We search 9 crystals of space group R3m for a minimum direct gap of 3.1 eV, within 0.1 eV. The calculations use LDA in SIESTA. One candidate is done at a time. The atomic positions and cells were relaxed with PBEsol before this step.

The mean atomic mass is known for all of them. It is listed below.

```
candidate  mean atomic mass (u)
Y2ScInN4                   49.2
GeSe                       75.8
K2TaNbO6                   44.8
Ga4InP5                    54.9
K2TeI3Cl3                  77.0
Si7Ge3                     41.4
Al4GaN5                    24.8
Al3Ga2N5                   29.0
AlGaHgO4                   51.6
```

Among crystals of space group R3m, earlier results link the two properties. When the mean atomic mass is higher, the minimum direct gap is mostly smaller. The choice follows this.

The first candidate is AlGaHgO4. Its minimum direct gap comes out at 0.6 eV.

The value falls short. The choice moves to a lower mean atomic mass: Al4GaN5, at 24.8 u. It gives 3.4 eV.

From the last two results, a straight line gives a mean atomic mass of about 27.7 u. The candidate Al3Ga2N5, at 29.0 u, is nearest. It gives 3.1 eV.

This crystal matches the target 3.1 eV. The search stops after three runs.